In this protocol the minimum direct gap of 14 crystals that contain antimony is calculated one crystal after the other with HSE06+D3(BJ) in VASP 6.6.1 until one of them reaches 2.0 eV within 0.1 eV. The crystal structures were taken from an earlier relaxation with PBEsol.

The table below gives the known mean atomic mass of all candidates.

| candidate | structure | mean atomic mass (u) |
|---|---|---|
| AlB2Sb2As | P3m1 | 61.2 |
| Al2GaIn3Sb6 | Cm | 99.9 |
| SrLi2CdSb2 | Pmc2_1 | 76.2 |
| LiSbTe2 | R-3m | 96.0 |
| AlSb | wurtzite | 74.4 |
| Sr3SbN | Pm-3m | 79.7 |
| AlIn2SbAs2 | P3m1 | 88.0 |
| AlInSbAs | Pmm2 | 84.6 |
| Ca3SbN | Pm-3m | 51.2 |
| GaIn2Sb3 | I-4m2 | 110.8 |
| Al5Sb2P3 | I-4m2 | 47.1 |
| Rb2CuSbCl6 | P-3m1 | 56.9 |
| AlInSbAs | P3m1 | 84.6 |
| In3SbP2 | I-4m2 | 88.0 |

The choice of candidate follows a trend seen in earlier results for crystals that contain antimony: where the mean atomic mass is higher, the minimum direct gap is mostly smaller.

For Sr3SbN, with which the search opens, the result is 0.9 eV.

To raise the value toward the target, a crystal with a lower mean atomic mass is chosen next: Rb2CuSbCl6, at 56.9 u, which gives 3.5 eV.

The straight line through the last two results hits the target near 70.1 u in mean atomic mass. Of the crystals left, AlSb is nearest, with 74.4 u. It comes out at 1.7 eV.

Since the result lies below the target, we turn to a crystal with a lower mean atomic mass, namely AlB2Sb2As at 61.2 u. It gives 2.0 eV.

That agrees with the target of 2.0 eV closely enough, so this is the crystal in question, and the search stops.